**Which of the crystals of space group Imm2 has the wanted minimum direct gap?**

We want to find, among 8 crystals of space group Imm2, a crystal with a minimum direct gap of 0.576 eV, allowing 0.100 eV either way. The minimum direct gap is calculated one candidate after another with PBEsol in GPAW. The volume per atom of every candidate is already known from earlier calculations, and the values are collected in the following table.

```
candidate	volume per atom (Å³)
Cd3SeS2	25.683
SrCaZr2O6	13.278
RbLiGe2	39.124
KLiGe2	35.145
Mg2Hg3Te5	34.017
CsLiGe2	41.348
Si3Ge7	22.028
LaAl2BiO6	10.876
```

For crystals of space group Imm2, earlier results indicate that volume per atom and minimum direct gap mostly run against each other. A larger volume per atom tends to mean a smaller value of minimum direct gap, and we let this steer the search.

For KLiGe2, our first candidate, the result is 0.871 eV.

The value lies above the target, so the next candidate should have a larger volume per atom. We take RbLiGe2, with 39.124 Å³, and obtain 0.797 eV.

Since the result is too high, we choose CsLiGe2, whose volume per atom of 41.348 Å³ is larger. The calculation gives 0.520 eV.

This crystal is therefore the one we were looking for.